### The shear strain between [11-20] and [1-100] at which BN (wurtzite) reaches the wanted band gap

We looked for the shear strain between [11-20] and [1-100] that brings the band gap of BN (wurtzite) to 7.33 eV, with a tolerance of 0.01 eV, using DD-r2SCANH in VASP. We did not relax the structures in this step. They had already been relaxed with HSE06. Only the settings 0, +0.75, +1.5 and +2.25 % were possible for the runs.

We started at +0.75 % and got 7.39 eV. Since this is too high and we do not yet know which way the value changes, we also ran +2.25 %, which gives 7.33 eV. This is close enough to 7.33 eV, and we are done after two runs.